# Finding the biaxial strain in the (001) plane that gives Ru2BrCl5 (Amm2) a chosen strain normal to the plane

At which biaxial strain in the (001) plane does the strain normal to the plane of Ru2BrCl5 (Amm2) come to 1.3 %, within 0.2 %? We answer this with PBE+D3(BJ) calculations in VASP. We can run the calculation at -3, -1.5, +1.5 and +3 %, and at no other setting.

We start at −1.5 %. The result is 0.9 %. The value so far is too low. We know that a crystal that is stretched in a plane usually gets thinner across it. The next setting is therefore −3 %. It gives 2.1 %. The target 1.3 % lies between the results for −3 % and −1.5 %. No setting exists between these two. Neither result is within the tolerance. The best available is −1.5 %, giving 0.9 %. A line through both results meets the target at roughly −2.0 %.